Among 9 crystals that contain mercury, a crystal with a mean nearest-neighbour distance of 2.816 Å, within 0.020 Å, was sought. Candidates were calculated one after another with SCAN in VASP. The mean atomic mass was already known for every candidate, as listed below.

| candidate | mean atomic mass (u) |
|---|---|
| Mg2BeCd2HgS6 (Pm) | 56.28 |
| NaCuHgTe2 (P-4m2) | 108.47 |
| HgS2 (Pa-3) | 88.24 |
| Mg2BeCd2HgTe6 (Pm) | 104.05 |
| HgTe (zinc blende) | 164.09 |
| HgS (zinc blende) | 116.33 |
| HgSe2 (Pa-3) | 119.51 |
| HgF2 (fluorite) | 79.53 |
| Zr3Hg (Pm-3n) | 118.57 |

Since earlier results for crystals that contain mercury had mostly paired a higher mean atomic mass with a larger mean nearest-neighbour distance, this relation was used to pick the next candidate.

Calculation began with HgS2, whose mean nearest-neighbour distance came out at 2.284 Å.

Since the value was below the target, the search moved to a higher mean atomic mass with HgSe2, at 119.51 u, which gave 2.526 Å.

Following a straight line through the two latest results, the target lay at a mean atomic mass of about 156.98 u. HgTe, at 164.09 u, was the nearest of those left and gave 2.810 Å.

The result matched the target of 2.816 Å within the tolerance, so this crystal was the one sought.